Matching a target density within crystals that contain scandium

Using PET-MAD-S 1.6 in UPET, I calculate the density of one candidate at a time, looking among 14 crystals that contain scandium for a value of 5.5 g/cm³ within 0.1 g/cm³.

Each candidate's mean atomic mass is known in advance. The table gives it.

```
candidate       structure  mean atomic mass (u)
ScGaN2             Pmc2_1                 35.67
Y2ScInN4             C2/m                 49.20
ScTiH4               R-3m                 16.14
Y3Sc4GaN8            Pmmm                 39.27
LiScSn       half-Heusler                 56.87
LaScO3           P6_3/mmc                 46.37
KSc2AgS4             P2/m                 45.64
ScCo3B2            P6/mmm                 40.56
ScInAu2S4          P222_1                 85.24
Sc2AlInN4            Cmmm                 35.97
ScV2BrN2            P-6m2                 42.46
Sc2Cu3Ru3C2         P-4m2                 60.78
Y2Sc3AlN6            C2/m                 35.31
Sc3Zn2AlO8           R-3m                 30.04
```

Within crystals that contain scandium, earlier results link a higher mean atomic mass to a higher density in most cases. I let this steer the search.

My first run is for Y2Sc3AlN6. The density is 4.9 g/cm³. The result is below the target. Next is ScV2BrN2, whose mean atomic mass is higher at 42.46 u. It gives 5.5 g/cm³. This is the crystal I was looking for, so the search ends here.